For Nb2W2Se7S (P3m1), the pressure giving a density of 8.197 g/cm³, within 0.050 g/cm³, is located through PBE+D3(BJ) calculations in the unnamed plane-wave code. The available settings are limited to 0, 2, 4 and 8 GPa. No other values can be run.

The search begins at 0 GPa, with a result of 7.811 g/cm³. The value is too low. Since pressure raises the density, the next run uses 2 GPa, which gives 8.093 g/cm³. Right direction, too short a step. At 4 GPa the result is 8.323 g/cm³. Look at 2 GPa and 4 GPa. No other setting lies between them. The target of 8.197 g/cm³ falls between their results. But both results miss the tolerance. So the search ends with 2 GPa as the closest, at 8.093 g/cm³. Drawing a straight line between the two results gives about 2.9 GPa.